### Tuning the change in volume per atom of Zn2Cd3Sn3O8 (P4mm) by pressure

The aim was to find the pressure at which the change in volume per atom of Zn2Cd3Sn3O8 (P4mm) came to −9.8 %, within 0.5 %. The runs used vdW-DF-cx in SIESTA 5.4.2. Only a fixed set of settings was available for the simulations: 1, 2, 3 and 4 GPa.

A first calculation at 1 GPa yielded −4.1 %. The first run had used the setting at one end of the range, and its value came out too high. That left only settings on one side, so the next run used 2 GPa, which gave −7.6 %.

Drawing a straight line through the two latest results suggested about 2.6 GPa. The nearest setting, 3 GPa, gave −9.5 %. This matched −9.8 % closely enough, and the search was complete.